Calculations with PBEsol in VASP were used to determine the thickness of a film with (110) faces at which ZnS (zinc blende) attains a mean nearest-neighbour distance of 2.2684 Å, within 0.0010 Å. Only the settings 5.7, 9.5, 13.3 and 17 Å are accessible in the present set of runs.

At 13.3 Å, the initial calculation yields 2.2883 Å. To establish a direction after this too-high value, we calculated at 5.7 Å, obtaining 2.2679 Å. Since this result is within the tolerance, no further runs were needed. In total, the search took two runs.